The aim is to find, among 10 crystals that contain bismuth, one with a Fermi velocity of 8.1 ×10⁵ m/s, within a tolerance of 0.2 ×10⁵ m/s. The calculations use PBE+D3(BJ) in Quantum ESPRESSO 7.5 and are done one candidate at a time. Earlier calculations provide the mean nearest-neighbour distance for all candidates. They are collected here.

| candidate | mean nearest-neighbour distance (Å) |
|---|---|
| AuBiPF (P3m1) | 2.41 |
| BiI (zinc blende) | 3.22 |
| CuBiO2 (P4mm) | 2.12 |
| BiI (rock salt) | 3.32 |
| HgBiO2 (P4mm) | 2.29 |
| BiI (CsCl type) | 3.45 |
| AuBiO2 (P4mm) | 2.31 |
| BiSb (wurtzite) | 2.97 |
| InBi (P4/nmm) | 3.15 |
| BiSe (NiAs type) | 3.05 |

In earlier results for crystals that contain bismuth, the Fermi velocity was mostly higher when the mean nearest-neighbour distance was larger. The next candidate is chosen with this in mind.

Starting with AuBiPF, we obtain 5.3 ×10⁵ m/s. The value lies below the target. The next candidate, BiSb, has a larger mean nearest-neighbour distance of 2.97 Å and yields 3.0 ×10⁵ m/s. With BiSb the value moved the wrong way, despite its mean nearest-neighbour distance. Other factors matter too, and the search goes on. Since the value falls short of the target, BiI (CsCl type) was taken next because of its larger mean nearest-neighbour distance of 3.45 Å. The result is 8.1 ×10⁵ m/s. This is the crystal we were looking for, and the search ends here.